# Search among crystals that contain aluminium for a target formation energy

It is to be determined which of 14 crystals that contain aluminium reaches a formation energy of -0.491 eV/atom, with a tolerance of 0.020 eV/atom. The calculations are run one candidate at a time in GPAW, with PBEsol.

Values of volume per atom, known for each candidate from previous calculations, are summarised in the following table.

```
candidate             volume per atom (Å³)
AlSbAs2 (P-4m2)                     27.370
TiAlIrRu (F-43m)                    13.777
AlAu2Sn (P-6m2)                     20.358
AlGaIn2Te4 (I222)                   27.913
InAlSb2 (P-4m2)                     31.526
Ti3NbAl4 (P4/mmm)                   15.903
AlBP2 (C2/m)                        15.556
Al2CoRu (P4/mmm)                    12.364
TaAlOs2 (Heusler)                   14.673
TaAlFe2 (Heusler)                   12.592
Ti2Al3AgRu4 (P4mm)                  14.175
Al2GaIn4As7 (C2)                    25.714
Al2Ru (antifluorite)                16.425
AlGa5As6 (P3m1)                     23.022
```

Previous calculations on crystals that contain aluminium mostly show a higher formation energy for those with a larger volume per atom. The search was guided accordingly. Al2GaIn4As7 is calculated first, and its formation energy comes out as -0.276 eV/atom. The result is above the target. AlGa5As6, whose volume per atom is smaller (23.022 Å³), is calculated next, and -0.329 eV/atom is obtained. The linear estimate from the last two results is a volume per atom of about 14.794 Å³. The remaining candidate nearest to that is TaAlOs2, at 14.673 Å³, and it gave -0.501 eV/atom. With -0.501 eV/atom, TaAlOs2 lies within the tolerance, and the search ends after three runs.